Finding the biaxial strain in the (100) plane that sets the density of MnCoNiPd (Pmm2)

Goal: find the biaxial strain in the (100) plane that gives MnCoNiPd (Pmm2) a density of 9.306 g/cm³, to within 0.010 g/cm³. Each run is a PBEsol calculation in the unnamed plane-wave code. Calculations exist for 0, +0.75, +1.5 and +2.25 % and for no other settings.

We start at 0 %. The result is 9.500 g/cm³.

So far the result is too high. We know that stretching a crystal usually lowers its density. This points to +1.5 %, which gives 9.301 g/cm³.

This lies within the tolerance of the target. The search took two runs.

An interpolation between runs puts exactly 9.306 g/cm³ at about +1.462 %.